## Searching crystals of space group P4/mmm for a given maximum zone-centre phonon frequency without LO shift

The question is which of 13 crystals of space group P4/mmm has a maximum zone-centre phonon frequency without LO shift of 358.8 cm⁻¹, within 20.0 cm⁻¹. The maximum zone-centre phonon frequency without LO shift is calculated with PET-OMAD-S in UPET 0.3.1, for one candidate at a time.

The table lists each candidate with its mean atomic mass, which is already known.

| candidate | mean atomic mass (u) |
|---|---|
| In5Sb4As | 114 |
| Na2Li4HgPb | 60 |
| CsRbPb2I6 | 139 |
| LiInO | 46 |
| MgZnSe2 | 62 |
| Nb4CN3 | 53 |
| Cs2PtCl4 | 86 |
| Nb2SiC | 56 |
| AlCuRh2 | 74 |
| ZrMoN2 | 54 |
| RbKH2 | 32 |
| K2ScTlCl6 | 54 |
| Cs2ScCuBr6 | 85 |

Earlier work on crystals of space group P4/mmm gives a rule. A higher mean atomic mass mostly means a lower maximum zone-centre phonon frequency without LO shift. The search follows this rule.

The first calculation is for Cs2ScCuBr6. Its maximum zone-centre phonon frequency without LO shift is 254.3 cm⁻¹. The result is too low. The next candidate is AlCuRh2, with a lower mean atomic mass of 74 u. It gives 310.9 cm⁻¹. On a straight line through the last two points, the target lies at a mean atomic mass of about 65 u. MgZnSe2, with 62 u, is nearest among those left. Its result is 233.8 cm⁻¹. Against the rule of thumb, MgZnSe2 moved the result away from the target. So the mean atomic mass is only a rough guide. The search goes on. To bring the result up, a candidate with a lower mean atomic mass is needed. The next calculation is for LiInO, with a mean atomic mass of 46 u, and gives 349.7 cm⁻¹. This is the crystal that was looked for. The search ends here.